## Search among crystals of space group Fm-3m for a target formation energy

Goal: find which of 14 crystals of space group Fm-3m has a formation energy of -3.1048 eV/atom, within 0.0800 eV/atom. Candidates are calculated one at a time with LAK in VASP.

Known mean nearest-neighbour distance of the candidates, from earlier calculations:

| candidate | mean nearest-neighbour distance (Å) |
|---|---|
| BaSrTi2O6 | 2.16 |
| SrCaTi2O6 | 2.12 |
| Ba2TaInO6 | 2.22 |
| K2TaNbO6 | 2.17 |
| Sr2SnPbO6 | 2.23 |
| Sr2HfFeO6 | 2.09 |
| Ca2TiSnO6 | 2.12 |
| Cs2AgSbBr6 | 3.07 |
| Cs2AgSbCl6 | 2.90 |
| RbK2SbCl6 | 2.96 |
| Ca2ZrTiO6 | 2.14 |
| Sr2FeSnO6 | 2.13 |
| Sr2TiPbO6 | 2.17 |
| Cs2AgSbI6 | 3.30 |

Earlier results for crystals of space group Fm-3m show that those with a larger mean nearest-neighbour distance mostly have a higher formation energy. This guides the choice.

1. Cs2AgSbCl6 comes first and gives -1.6165 eV/atom.
2. The result is above the target, so the next candidate has a smaller mean nearest-neighbour distance. SrCaTi2O6, at 2.12 Å, gives -3.4814 eV/atom.
3. Linear estimate from the last two results: mean nearest-neighbour distance about 2.28 Å. Nearest remaining: Sr2SnPbO6, with 2.23 Å, giving -2.2067 eV/atom.
4. A straight line through the last two results meets the target at a mean nearest-neighbour distance of about 2.15 Å, so we calculate Ca2ZrTiO6, the nearest remaining at 2.14 Å, and get -3.4318 eV/atom.
5. A linear estimate from the last two results places the target near a mean nearest-neighbour distance of 2.16 Å. The closest remaining candidate is BaSrTi2O6, at 2.16 Å, which gives -3.4672 eV/atom.
6. BaSrTi2O6 breaks the rule of thumb, moving the result away from the target. So mean nearest-neighbour distance is not all that counts, and the search goes on. Since the value is too low, we pick Ba2TaInO6, whose mean nearest-neighbour distance is larger at 2.22 Å. The result is -3.0722 eV/atom.

This crystal is therefore the one looked for. Search complete after six runs.